The goal was to find, among 12 crystals that contain vanadium, a crystal with a formation energy of -1.1556 eV/atom, give or take 0.0500 eV/atom. Candidates were calculated one by one with SOGGA in VASP.

The table gives the mean atomic mass of each candidate, known in advance.

```
candidate          mean atomic mass (u)
TiVCN (P4mm)                       31.2
Ta2V2CN (P3m1)                     81.6
VRu3 (Cu3Au type)                  88.5
ZrV2CN2 (Imm2)                     38.9
NbV5Ni2 (P-4m2)                    58.1
TiVN (P4/nmm)                      37.6
TiVAs (P4/nmm)                     57.9
Nb5VNi2 (P-4m2)                    79.1
V3B2 (P4/mbm)                      34.9
LaYV2O8 (I-4)                      38.1
V4Pd5Pt3 (C2)                     110.1
TiVC (P4/nmm)                      36.9
```

Earlier results for crystals that contain vanadium showed that those with a higher mean atomic mass mostly had a higher formation energy, and this guided the choice.

The first candidate was Ta2V2CN, with a formation energy of -0.7760 eV/atom. With the result too high, the next pick was Nb5VNi2, whose mean atomic mass was lower at 79.1 u. It gave -0.0616 eV/atom. Nb5VNi2 went against the rule of thumb and moved the result away from the target. Other factors besides the mean atomic mass were at work, and the search continued. Since the value was above the target, ZrV2CN2 was tried next, with a lower mean atomic mass of 38.9 u. The result was -1.1023 eV/atom. A linear estimate from the last two results pointed to a mean atomic mass of roughly 36.8 u. The closest candidate left was TiVC (36.9 u), which gave -0.5770 eV/atom. The value for TiVC ended up further from the target, so the mean atomic mass evidently did not settle everything. The search proceeded. With the result too high, the next pick was TiVCN, whose mean atomic mass was lower at 31.2 u. It gave -1.1455 eV/atom. That was close enough to -1.1556 eV/atom, so this crystal was the one the search had been looking for. It took five runs.